Effective hole mass of CsAu (CsCl type) as a function of pressure

For CsAu (CsCl type), the pressure is varied until the effective hole mass reaches 0.136 mₑ, within 0.004 mₑ. Each value comes from LDA in Elk. The crystal structures were relaxed beforehand with r2SCAN. Runs are only possible at the settings 0, 1, 2 and 4 GPa.

The first run, at 0 GPa, gives 0.191 mₑ. 2 GPa is tried next and gives 0.135 mₑ. It was the only direction left, because the first run used an extreme setting and its value was too high. This meets the target of 0.136 mₑ within tolerance, and the search ends after two runs in total.